This search covers 10 crystals that contain tantalum. It looks for a formation energy of −0.79 eV/atom, within 0.08 eV/atom. Each run is a PBE calculation in the unnamed code for a single candidate. Earlier calculations give the mean nearest-neighbour distance for every candidate. The table lists them.

```
candidate          mean nearest-neighbour distance (Å)
TiTaAg2 (P2/m)                                    2.85
TaNbN2 (Imm2)                                     2.23
TaMoN (P4/nmm)                                    2.19
TaVSnC (Pmm2)                                     2.19
Sc2Ta2GaAs (F222)                                 2.73
Ta2Nb3C5 (R-3m)                                   2.24
TaNbN2 (Pc)                                       2.22
Ta3Se2S2 (Cm)                                     2.52
TaRuO4 (Cmmm)                                     2.01
TaVO5 (C2/m)                                      1.81
```

Earlier results for crystals that contain tantalum show a trend. Those with a larger mean nearest-neighbour distance mostly have a higher formation energy. This guides the choice of candidates.

The first candidate is TaRuO4. Its formation energy comes out as −1.88 eV/atom. The last result is too low. A crystal with a larger mean nearest-neighbour distance is next. This is Ta3Se2S2, with a mean nearest-neighbour distance of 2.52 Å. It gives −0.78 eV/atom. The tolerance is met. This crystal is the result of the search.